This section searches for the share of As replaced by Sb that gives AlInAsP (R3m) a lattice parameter c of 20.4174 Å, with a tolerance of 0.0400 Å. All runs use PBE, as implemented in the unnamed code. The available settings are limited to 0, 25, 50, 75 and 100 %.

The search begins at 0 %, with a result of 20.2003 Å. With the extreme setting already giving too low a value, only settings in one direction are left to test. Next is 25 %, with a result of 20.3928 Å. The result lies within the tolerance, so the search stops here.